A maximum atomic spin moment of 3.74 μB, to within 0.10 μB, is sought among 10 crystals of three elements. One candidate at a time is calculated with revTPSS in VASP. For each candidate, the mean nearest-neighbour distance from earlier calculations is given in the table below.

\begin{tabular}{lr}
\hline
candidate & mean nearest-neighbour distance (Å) \\
\hline
Fe3PdN (Pm-3m) & 2.0684 \\
Fe3RhN (Pm-3m) & 2.0619 \\
Fe2CoGe (F-43m) & 2.4429 \\
ZrRu2N3 (I4/mmm) & 2.1035 \\
Fe3NiN (Pm-3m) & 2.0241 \\
CoNiB (Fmmm) & 2.0981 \\
LaFeO3 (R3m) & 2.0530 \\
LiTiTe2 (P-3m1) & 2.8248 \\
NbVN2 (P4/mmm) & 2.1528 \\
BiFeO3 (R3m) & 1.9878 \\
\hline
\end{tabular}

Among crystals of three elements, those with a larger mean nearest-neighbour distance have mostly been found to have a smaller maximum atomic spin moment. The choice is guided accordingly. A first calculation is made for ZrRu2N3, giving 0.58 μB. Since the result is too low, a smaller mean nearest-neighbour distance is required. The candidate BiFeO3 (1.9878 Å) gives 3.77 μB. This is the crystal that was sought, and the search ends after two runs.